This work finds, by EAM calculations with LAMMPS, the strain along [010] under uniaxial stress for which the density of TaW12Mo (P-1) equals 18.19 g/cm³ to within 0.01 g/cm³. Runs are available at 0, +1, +2 and +3 % and at no intermediate values.

Starting from 0 %, the result is 18.43 g/cm³. Physical reasoning sets the next step: stretching a crystal usually lowers its density. As the value is too high, the search continues at +1 % and obtains 18.35 g/cm³.

Next comes +3 %, the setting closest to the linear estimate of about +3.0 %. It gives 18.19 g/cm³. This value is within the tolerance, and the search stops here after three runs.